This search targets a density of 4.91 g/cm³ (within 0.01 g/cm³) for CsPd2F5 (Imma) by varying the biaxial strain in the (001) plane. All runs use PBE in Quantum ESPRESSO. Calculations were feasible at 0, +0.75, +1.5 and +2.25 % and at no other setting.

My first run, at 0 %, gives 4.98 g/cm³. At this point my result was too high. It is known that stretching a crystal usually lowers its density, so the next setting I chose was +0.75 %, and it yielded 4.94 g/cm³. Following a straight line through the last two runs, the target should lie near +1.31 %. The nearest available setting, +1.5 %, gives 4.91 g/cm³. The result agrees with 4.91 g/cm³ within the tolerance, which concluded the search. In total I made three runs.